Target volume per atom for Zn3Hg3Te5Se (P3m1): search over biaxial strain in the (0001) plane

For Zn3Hg3Te5Se (P3m1), the biaxial strain in the (0001) plane giving a volume per atom of 30.337 Å³ within 0.020 Å³ is located by calculations with Stillinger-Weber in LAMMPS. Runs can be performed at 0, +0.5, +1 and +1.5 %, and at no other setting.

The first run, at +0.5 %, gives 30.007 Å³. It is known that stretching a crystal usually gives it more volume. As the value was too low, the search moved to +1 %, and the result was 30.169 Å³. A linear estimate based on the last two runs points to about +1.52 %, and the nearest available setting, +1.5 %, yields 30.330 Å³. This meets the target within the tolerance. In total, three runs were needed.

All runs are collected in the following table in the order of execution.

```
strain (%)  volume per atom (Å³)
0.5                       30.007
1                         30.169
1.5                       30.330
```